The question here is which of 10 crystals of three elements has a net spin moment per atom of 0.360 μB, to within 0.050 μB. I calculated the net spin moment per atom of the candidates one after another with rSCAN, using VASP. The crystal structures were relaxed beforehand with PBEsol.

Earlier calculations provide the density of states near the Fermi level for each of the candidates. These values are collected in the table below.

```
candidate                  DOS within 0.2 eV of the Fermi level (states/eV per atom)
CoNiSn (P3m1)                                                                   0.55
InCoNi (P3m1)                                                                   0.66
LaMn2Ge2 (I4/mmm)                                                               0.77
FeCoPt (C2/m)                                                                   0.77
CrMoN2 (P-6m2)                                                                  0.62
Fe3Co4Ni (Amm2)                                                                 0.81
Ti4CrN5 (Immm)                                                                  0.37
BaRuO3 (cubic perovskite)                                                       0.25
Fe2CoNi2 (I4mm)                                                                 0.69
ZrCo2Sn (Heusler)                                                               0.19
```

I chose candidates using a trend seen in earlier results for crystals of three elements: those with a higher density of states near the Fermi level mostly also have a larger net spin moment per atom. I began with FeCoPt and found a net spin moment per atom of 1.698 μB. This is too high, so I turned to a crystal with a lower density of states near the Fermi level: Ti4CrN5, whose density of states near the Fermi level is 0.37 states/eV per atom. It gave 0.230 μB. The value falls short of the target. I therefore chose a candidate with a higher density of states near the Fermi level, namely CoNiSn (0.55 states/eV per atom), and obtained 0.405 μB. With this result inside the tolerance, I identified this crystal as the one sought.